## Matching a target band gap within crystals that contain indium

Which of 11 crystals that contain indium has a band gap of 0.545 eV, within 0.080 eV? Runs with LDA in Quantum ESPRESSO test one candidate at a time. The volume per atom of every candidate is known from earlier calculations:

| candidate | volume per atom (Å³) |
|---|---|
| In2BSb3 (I-4m2) | 27.50 |
| Sc2AlInN4 (Pmm2) | 10.61 |
| InCoCuAu (F-43m) | 13.96 |
| ScGa2InN4 (P-42m) | 12.65 |
| In4SbP3 (P-43m) | 26.72 |
| Al3InAs4 (R3m) | 23.53 |
| InAs (rock salt) | 21.93 |
| YInN2 (P3m1) | 16.01 |
| YSc2InN4 (I4/mmm) | 12.07 |
| Al2GaInP4 (P3m1) | 21.01 |
| YInN2 (R-3m) | 13.01 |

Among crystals that contain indium, a larger volume per atom mostly goes with a smaller band gap, according to earlier results. We use this to choose the next candidate.

The first candidate, Sc2AlInN4, gives 1.147 eV. Above the target. Next candidate: YInN2 (P3m1), with a larger volume per atom of 16.01 Å³. Result: 0.533 eV. The result is within the tolerance. This crystal is the answer. The search took two runs.